Our task is to locate the biaxial strain in the (0001) plane that brings the mean nearest-neighbour distance of ZnCd3Se4 (P3m1) to 2.5863 Å, within 0.0009 Å, by means of PBE calculations in SIESTA. The admissible settings for a run are -2.25, -1.5, -0.75 and 0 %. No other values can be treated.

A first calculation at 0 % gives a value of 2.5990 Å. Because stretching a crystal usually moves its atoms apart, a result that is too high tells us on which side of the current setting to look. The next run uses -1.5 % and yields 2.5860 Å. This lies within the tolerance of the target, and the search ends here after two runs. Interpolated between the runs, the setting for exactly 2.5863 Å is about -1.465 %.